We look among 14 crystals of space group Cm that contain antimony for one with a formation energy of −0.0810 eV/atom, within 0.0200 eV/atom. Each candidate is calculated separately with PBEsol in VASP 6.6.1.

Below is the mean atomic mass of each candidate, known before the search starts.

```
candidate,mean atomic mass (u)
GaIn5SbAs5,95.0
AlGa3Sb4,90.4
AgSnSb3,118.4
AlGa7Sb3As5,78.4
Al3Ga3Sb2N4,49.1
Al4InSb2As3,69.1
Cs4Sb3Br3,113.7
Al3Ga2Sb4As,78.2
SbAsTe2Se,106.2
AlGa5Sb6,92.2
Al6SbAs3P2,47.5
Au3Sn2Sb2,153.1
Al4GaSb5,78.6
AlGa2In2SbAs4,81.8
```

Among crystals of space group Cm that contain antimony, a higher mean atomic mass has so far mostly gone with a higher formation energy. This guides the choice of the next candidate.

1. Our first candidate, GaIn5SbAs5, gives −0.1613 eV/atom.
2. The result is below target, so Cs4Sb3Br3, with a higher mean atomic mass of 113.7 u, is next. It gives −0.9957 eV/atom.
3. This is a step in the wrong direction: Cs4Sb3Br3 moved away from the target even though the mean atomic mass suggested otherwise. We carry on. As the value falls short of the target, the next candidate is chosen with a higher mean atomic mass. This is Au3Sn2Sb2 (153.1 u), which yields −0.0723 eV/atom.

So this is the crystal we were looking for.